Finding the pressure that sets the density of LaPd2Ge2 (I4/mmm)

At which pressure does the density of LaPd2Ge2 (I4/mmm) reach 8.8 g/cm³, within 0.1 g/cm³? Calculations with PBE in the unnamed plane-wave code answer this. The choice of setting is limited to 0, 2, 4 and 6 GPa.

At 2 GPa, the first run gives 8.5 g/cm³. The current value is too low. Physics tells us that pressure raises the density. This points to 4 GPa, which gives 8.6 g/cm³. The last step went the right way, but not far enough. The next run is at 6 GPa, further on. It gives 8.8 g/cm³. The result is close enough to 8.8 g/cm³. The search ends after three runs.

The runs are collected in the following table, in the order they were made.

```
pressure (GPa)  density (g/cm³)
2                           8.5
4                           8.6
6                           8.8
```